## Search over biaxial strain in the (001) plane for a wanted volume per atom of CuAg2C3S3N3 (Cm)

This workflow looks for the biaxial strain in the (001) plane that brings the volume per atom of CuAg2C3S3N3 (Cm) to 22.69 Å³, allowing a deviation of 0.09 Å³, and answers the question with HSE12s calculations in VASP. No runs can be made between the listed settings, which are 0, +1.2, +2.4 and +3.6 %.

A first calculation at 0 % yields 21.67 Å³.

It is known that stretching a crystal usually gives it more volume. With the value so far too low, the workflow continues on the side this indicates and calculates +1.2 %, which yields 22.10 Å³.

From the last two points, a linear estimate places the target at roughly +2.8 %. The run at +2.4 %, the closest setting on offer, returns 22.54 Å³.

Since the last change helped but fell short, the setting is pushed further to +3.6 %. The result there is 22.97 Å³.

Because the results for the neighbouring settings +2.4 % and +3.6 % bracket the target of 22.69 Å³ without either lying within the tolerance, no setting is selected. The nearer one is +2.4 %, which gives 22.54 Å³. A straight line through both results meets the target at approximately +2.8 %.

Each run mentioned above appears in the table below, listed in the order of execution.

| strain (%) | volume per atom (Å³) |
|---|---|
| 0 | 21.67 |
| 1.2 | 22.10 |
| 2.4 | 22.54 |
| 3.6 | 22.97 |